**Finding the strain along [111] under uniaxial stress that gives AlAs (zinc blende) a wanted mean nearest-neighbour distance**

We want to find the strain along [111] under uniaxial stress at which AlAs (zinc blende) attains a mean nearest-neighbour distance of 2.4583 Å, to within 0.0020 Å. This is done with a series of calculations using PBE in Quantum ESPRESSO. Runs can be made at -3, -2, -1 and 0 %, but not at values in between or beyond these.

At 0 %, the initial run gives a value of 2.4828 Å. The result up to this point is too high. It is known that stretching a crystal usually moves its atoms apart, so the setting has to be shifted accordingly, and with -1 % the calculation gives 2.4695 Å.

The linear estimate based on the two most recent runs is about -1.8 %. Since -2 % is the nearest setting available, we calculate there and find 2.4571 Å. With this result inside the tolerance, the search stops, having taken three runs in total.